Selecting from crystals that contain lanthanum by volume per atom

We search 14 crystals that contain lanthanum for one with a volume per atom of 17.0 Å³ to within 0.6 Å³, running r2SCAN+SOC calculations in the unnamed code one candidate at a time. For every candidate, the mean atomic mass is already known and listed here.

```
candidate    structure  mean atomic mass (u)
LaIrSi3           I4mm                    83
La3Sb2S          P-3m1                   115
La2CuAg         P4/mmm                   112
La2BeSb2Te       P-6m2                   110
LaRu3B2         P6/mmm                    77
LaPdBiSb        P4/nmm                   144
La2CdCu         P4/mmm                   113
La3InO           Pm-3m                   110
LaAgBiSb        P4/nmm                   144
LaPd3       Cu3Au type                   115
LaIrGe          I4_1md                   135
LaN           wurtzite                    76
LaC2            I4/mmm                    54
LaRu2           P6/mmm                   114
```

We let earlier results for crystals that contain lanthanum guide the choice. In those, the ones with a higher mean atomic mass mostly have a larger volume per atom.

The search begins with LaPdBiSb, which gives 26.9 Å³.

With the result above the target, the next choice is La2BeSb2Te, which has a lower mean atomic mass of 110 u. Its result is 39.0 Å³.

Against expectation, La2BeSb2Te ends up further from the target. The mean atomic mass is only part of the picture, and the search continues. Since the result is above the target, we pick a crystal with a lower mean atomic mass, namely LaC2 (54 u). It gives 17.1 Å³.

This is close enough, so the search ends with this crystal after three runs.